PBEsol calculations in GPAW 26.7.0, done one candidate at a time, are used to find which of 12 crystals that contain beryllium has an elastic constant C33 within 3 GPa of 180 GPa.

The following table collects the formation energy of the candidates, as obtained in earlier calculations.

```
candidate   structure  formation energy (eV/atom)
BeSe         wurtzite                     -0.8017
Zn2BeSeS2        P3m1                     -0.7992
Be2SiGeP4         I-4                     -0.3353
ZnBeS2           P3m1                     -0.9201
BeCd2Te2S       I-4m2                     -0.4180
Be2SeS          I-42d                     -0.9512
Zn3BeS4          P3m1                     -0.8620
ZnBeGeSnP4        I-4                     -0.2094
Be2SiSnAs4        I-4                     -0.1726
BeHgS2           P3m1                     -0.5215
BeTe         wurtzite                     -0.3548
BeCdSi2As4        I-4                     -0.1147
```

Among crystals that contain beryllium, a higher formation energy has mostly gone with a lower elastic constant C33 in earlier results. This guides which candidate to try next. Starting with ZnBeS2, we obtain 191 GPa. Because the last result is too high, the next choice is BeSe, a crystal with a higher formation energy (-0.8017 eV/atom). It gives 180 GPa. This meets the target: BeSe has 180 GPa, found in two runs.